## On locating a prescribed substitution energy among chlorine-doped crystals

It is asked which of 12 chlorine-doped crystals has a substitution energy of 1.93 eV, within 0.10 eV. The substitution energy is calculated with PBE in VASP 6.6.1 for one candidate at a time. The table below lists the change in volume per atom of the candidates, as obtained in earlier calculations.

```
candidate  crystal structure                      defect  change in volume (%)
La3GaBr3               Pm-3m  Cl-doped, cell of 28 atoms                −0.654
ZnS              zinc blende  Cl-doped, cell of 32 atoms                 2.714
Zn3Cd2O5                  Cm  Cl-doped, cell of 30 atoms                 3.870
Li5CuSO2              P4/mmm  Cl-doped, cell of 36 atoms                 0.182
Cu3Se2               P-42_1m  Cl-doped, cell of 30 atoms                 0.714
GaCuTeS           I2_12_12_1  Cl-doped, cell of 32 atoms                 3.572
SnPbSeS                 Pmm2  Cl-doped, cell of 32 atoms                 0.449
PtIrO4               P-42_1m  Cl-doped, cell of 24 atoms                 4.682
TiO2                P4_2/mnm  Cl-doped, cell of 24 atoms                 5.407
Zn2CdS3                   R3  Cl-doped, cell of 24 atoms                 3.397
RhO2                P4_2/mnm  Cl-doped, cell of 24 atoms                 4.339
MgPbSeS                  R3m  Cl-doped, cell of 28 atoms                 0.954
```

Earlier results for chlorine-doped crystals show that those with a larger change in volume per atom mostly have a higher substitution energy. This is used to guide the choice of candidates. For the first candidate, Cl-doped Zn3Cd2O5, the calculation gives 1.09 eV. To raise the result, a crystal with a larger change in volume per atom is required, and Cl-doped TiO2, with 5.407 %, is selected. It gives 3.02 eV. A straight line through the last two results places the target at a change in volume per atom of about 4.539 %. Of the candidates left, Cl-doped PtIrO4 comes nearest, with 4.682 %, and it gives 2.60 eV. Since the value exceeds the target, a candidate with a smaller change in volume per atom is chosen, namely Cl-doped RhO2 (4.339 %). The calculation yields 2.26 eV. For a target of 1.93 eV, the results and the rule of the search point to a change in volume per atom between 3.870 % and 4.339 %. None of the candidates not yet computed has a change in volume per atom in this range, and the search was therefore concluded after four runs. The closest result was that of Cl-doped RhO2, at 2.26 eV.